**Tuning the lattice parameter a of SiGe (Pm) by share of Ge replaced by C**

Calculations with GFN1-xTB in tblite are used to find the share of Ge replaced by C at which SiGe (Pm) attains a lattice parameter a of 5.76 Å, to within 0.07 Å. Runs can be carried out at 0, 33.3, 83.3 and 100 %, and at no other setting.

Starting at 33.3 %, the calculation returns 6.46 Å. This value is too high, and a single run does not show which direction to take, so a second run is made at 83.3 %. It gives 5.79 Å. This value lies within the tolerance of the target, so the search stops here.